Here, 12 crystals of two elements are candidates. One of them should have a Young's modulus of 86.1 GPa, within 10.0 GPa. The candidates are calculated one by one with PET-OMat-S, using UPET 0.3.1.

For each candidate, mean nearest-neighbour distance has already been calculated. The results are given in the table.

```
candidate           mean nearest-neighbour distance (Å)
SnS (rock salt)                                  2.9242
Au5Pt3 (P4mm)                                    2.8493
RuO2 (Pa-3)                                      1.9970
Ag2Pb3 (P-3m1)                                   3.0696
AgRh3 (Cu3Au type)                               2.7603
Cr2Al (I4/mmm)                                   2.4919
TiCu (CsCl type)                                 2.6638
NiIr (P-3m1)                                     2.5384
Ge7Sn5 (R3)                                      2.5863
Nb2Mo3 (R-3m)                                    2.7597
TaCd3 (Cu3Au type)                               3.0425
ScSb (P6_3/mmc)                                  2.8987
```

Earlier results for crystals of two elements show that those with a larger mean nearest-neighbour distance mostly have a lower Young's modulus. This is used to guide the choice.

The first choice is RuO2, with a result of 361.2 GPa.

Too high a value is found. Next comes AgRh3, whose mean nearest-neighbour distance is larger, at 2.7603 Å. The result is 203.5 GPa.

This is too high. So a crystal with a larger mean nearest-neighbour distance is taken next: Ag2Pb3, with 3.0696 Å. It gives 22.0 GPa.

The target is placed at a mean nearest-neighbour distance of about 2.9604 Å by a straight line. The nearest candidate left is SnS, with 2.9242 Å. It gives 63.2 GPa.

From a straight line through the last two results, about 2.8434 Å is expected for the mean nearest-neighbour distance. Au5Pt3 is nearest among those left, with 2.8493 Å. It gives 71.3 GPa.

The search ends without a match. From the results so far and the search rule, the wanted crystal should have a mean nearest-neighbour distance between 2.7603 Å and 2.8493 Å. No untried candidate falls in this range. The closest result was obtained for Au5Pt3, at 71.3 GPa.